Among 10 point defects in crystals that contain tungsten, which one has a change in volume per atom of 2.130 %, to within 0.200 %? Each candidate is calculated in turn with PBE+D3(BJ), using GPAW.

Earlier calculations give the distance to the site's neighbours of each candidate, as listed in the table below.

```
candidate,crystal structure,defect,mean distance to neighbours (Å)
WMoTeS3,P3m1,"Sb-doped, cell of 36 atoms",2.806
WMoSe2S2,P3m1,"I-doped, +1.5% biaxial strain in the (0001) plane, cell of 24 atoms",2.773
WTeS,P3m1,"As-doped, cell of 36 atoms",2.567
W3SeS5,Cm,"Ta-doped, cell of 27 atoms",2.464
W2Mo2SeS7,P3m1,"P-doped, cell of 48 atoms",2.419
WS2,P6_3/mmc,"25% N, +3% biaxial strain in the (0001) plane",2.081
NbWSe4,P-6m2,"Ga-doped, cell of 24 atoms",2.611
W4TeS7,P3m1,"Cl-doped, cell of 36 atoms",2.536
NbWSe2S2,P-6m2,"Bi-doped, cell of 24 atoms",2.673
WMoSe3S,Pmn2_1,16.7% P,2.419
```

Earlier results for point defects in crystals that contain tungsten show that those with a larger distance to the site's neighbours mostly have a larger change in volume per atom, and we use this to guide the choice.

The first candidate is I-doped WMoSe2S2, whose change in volume per atom comes out at 1.790 %.

To bring the value up, we pick a crystal with a larger distance to the site's neighbours: Sb-doped WMoTeS3, at 2.806 Å. This gives 2.041 %.

That matches the target of 2.130 % within the tolerance, and the search is complete after two runs.